The aim was to identify the biaxial strain in the (001) plane at which NbPS4 (I-4) has a volume per atom of 24.16 Å³, within 0.05 Å³. To this end, PBEsol calculations were carried out with the unnamed code. Only the settings -2, -1, 0, +1 and +2 % could be sampled in the calculations.

A value of 24.38 Å³ resulted from the initial run at -1 %.

The value obtained so far was too high. Since stretching a crystal usually gives it more volume, the search moved to -2 %, which gave 24.13 Å³. With this value, the target is reproduced within the tolerance, and the search was terminated.